### Which of the crystals that contain iodine has the wanted elastic constant C33

This part records a search among 12 crystals that contain iodine for an elastic constant C33 of 63.1 GPa, within 4.0 GPa. Each candidate was calculated on its own with PET-OMat-S in UPET 0.3.1.

For reference, this table shows the formation energy of each candidate from earlier calculations.

\begin{tabular}{lrr}
\hline
candidate & structure & formation energy (eV/atom) \\
\hline
Mn2PI & P-6m2 & -0.0655 \\
CsRbICl & P4mm & -1.8417 \\
Ti4P2IBr & P-6m2 & -0.7772 \\
NaLaPI & P4/mmm & -1.2383 \\
CrCuAsI & R3m & 0.0913 \\
Cs2InAuI6 & P4/mmm & -0.9314 \\
Mg2AsI & P3m1 & -0.7743 \\
V2Se8I & I422 & -0.4361 \\
Zn2AsI & P3m1 & -0.1977 \\
K3BaSe2I & P4/mmm & -1.3578 \\
Cs2CdSnI6 & P4/m & -1.0797 \\
Fe2PI & P-6m2 & 0.0595 \\
\hline
\end{tabular}

Among crystals that contain iodine, the earlier calculations mostly pair a higher formation energy with a higher elastic constant C33. I applied this rule only to crystals that contain iodine when choosing the next candidate.

For the first candidate, Cs2CdSnI6, I obtained 24.9 GPa.

The result was below the target, so the next run was V2Se8I, with its higher formation energy of -0.4361 eV/atom. It gave 60.0 GPa.

That matches the target of 63.1 GPa within the tolerance, which makes this crystal the one sought. The search took two runs.